Calculations with HSE06 in VASP were made one candidate at a time to find which of 8 crystals of three elements had a band gap of 1.161 eV, with a tolerance of 0.100 eV. Relaxation of the crystal structures had been carried out earlier, with LDA. Already known for all candidates was the mean atomic mass, as shown in the following table.

| candidate | structure | mean atomic mass (u) |
|---|---|---|
| AlGa4Sb5 | R3m | 91.47 |
| TiBr2O | P4/mmm | 55.92 |
| ScInN2 | P3m1 | 46.95 |
| Sc3InN4 | Pm-3m | 38.21 |
| Ga3As2P | Imm2 | 65.00 |
| GaBiN2 | P3m1 | 76.68 |
| ZrTiO4 | Pc | 33.85 |
| LaPtBi | half-Heusler | 180.99 |

Earlier results for crystals of three elements had shown that those with a higher mean atomic mass mostly had a smaller band gap, and this guided the choice. The first candidate was Ga3As2P, whose band gap came out at 2.095 eV. As the value was above the target, AlGa4Sb5 was calculated next, having a higher mean atomic mass, 91.47 u. It gave 1.155 eV. With this, the crystal in question had been found, and the search concluded.